Calculations with Quantum ESPRESSO 7.5 at the AM05 level are employed to determine the pressure at which the volume per atom of Co4Si3Ge (R3) equals 10.56 Å³ within 0.01 Å³. Because runs can be performed only at 0, 1.5, 3 and 4.5 GPa, the discussion that follows is confined to these settings.

Starting at 1.5 GPa, one obtains 10.69 Å³. The result so far was too high, and since pressure lowers the volume per atom, the next run used 4.5 GPa, which gave 10.56 Å³. This value is within the tolerance of the target, so no further runs were needed, and the search was complete after two runs.